To find which of 8 crystals of space group Pn-3m had a maximum zone-centre phonon frequency without LO shift of 142.51 cm⁻¹ (tolerance 20.00 cm⁻¹), I calculated the maximum zone-centre phonon frequency without LO shift candidate by candidate using the unnamed code with PBEsol. I started from the volume per atom values that earlier calculations had produced for the candidates:

| candidate | volume per atom (Å³) |
|---|---|
| SiC2N4 | 21.18 |
| Mg3As2 | 23.39 |
| Na2O | 20.77 |
| Hg3As2 | 26.44 |
| In2O | 21.14 |
| Ag2O | 17.38 |
| Cu2O | 12.55 |
| Li2O | 11.80 |

For crystals of space group Pn-3m, a larger volume per atom had mostly gone with a lower maximum zone-centre phonon frequency without LO shift in earlier results. I chose candidates with that in mind.

I started with Na2O, which gave 427.63 cm⁻¹. The result was above the target, so the next candidate needed a larger volume per atom. I chose Mg3As2 (23.39 Å³), which gave 355.00 cm⁻¹. That was too high, so I took a crystal with a larger volume per atom next: Hg3As2, with a volume per atom of 26.44 Å³. It gave 139.28 cm⁻¹. That was within the tolerance of the target, so this crystal was the one I was looking for.